### Cs2HgPdCl6 (I4/mmm): lattice parameter a against share of Cl replaced by I

Runs in the unnamed code with PBE are used to find the share of Cl replaced by I at which the lattice parameter a of Cs2HgPdCl6 (I4/mmm) comes to 8.239 Å, to within 0.050 Å. Calculations are limited to 0, 16.7, 50, 83.3 and 100 %.

The first run, at 100 %, gives 8.673 Å. 83.3 % comes next and gives 8.476 Å. The opening run, made at the end of the range, came out too high, which left only one direction to search. Drawing a straight line through the last two results puts the target near 63 %. At 50 %, the nearest available, the value is 8.220 Å. The result is within the tolerance. The search is complete after three runs.